I want to find the pressure at which SrAs2O6 (P-31m) has a minimum direct gap of 6.63 eV, within 0.03 eV. For this, I run G0W0@PBE calculations in VASP 6.6.1. For the structures, I used those obtained earlier by relaxation with LDA. My calculations are restricted to the settings 0, 2, 4 and 8 GPa, so I cannot evaluate any value in between.

Run 1 is at 0 GPa. It gives 6.49 eV. I began at the extreme setting of the range. That result fell short of the target, which leaves only the settings on one side. With 4 GPa I get 6.77 eV. The linear estimate from the last two runs is about 2.0 GPa. The closest setting is 2 GPa. It gives 6.64 eV. The result lies within the tolerance. I end the search after three runs.

The following table records each of the runs above, in the order in which they were made.

| pressure (GPa) | minimum direct gap (eV) |
|---|---|
| 0 | 6.49 |
| 4 | 6.77 |
| 2 | 6.64 |